### Minimum direct gap among crystals that contain tellurium

Among 11 crystals that contain tellurium, one is sought whose minimum direct gap equals 0.6 eV to within 0.1 eV. Candidates are calculated in turn with PW91, using Quantum ESPRESSO. The crystal structures had previously been relaxed with PBE, and these calculations were made on the relaxed structures.

The following table gives the mean atomic mass of every candidate, which is available beforehand:

| candidate | structure | mean atomic mass (u) |
|---|---|---|
| K6CdTe4 | P6_3mc | 77.95 |
| ZnPbTeSe | P3m1 | 119.79 |
| Mg6Te5S | Cm | 67.99 |
| Mg3TeSeS | P3m1 | 51.92 |
| La4Te3N2 | Pnnm | 107.38 |
| ZnBeTeSe | P3m1 | 70.24 |
| Cd5TeSe2S2 | I-4m2 | 91.17 |
| K6HgTe4 | P6_3mc | 85.96 |
| Zn3TeSeS | P3m1 | 72.46 |
| Zn5TeSe2S2 | I-4m2 | 67.66 |
| Pb4Te2SeS | P2/m | 149.38 |

The selection is guided by a trend found earlier for crystals that contain tellurium: those with a higher mean atomic mass tend to have a smaller minimum direct gap. For Mg6Te5S, the first candidate, the calculation yields 2.0 eV. Since the value is too high, Pb4Te2SeS is calculated next, its mean atomic mass (149.38 u) being higher. The result is 0.6 eV. Its value lies within the tolerance, and this crystal is accordingly the one that was sought. The search required two runs.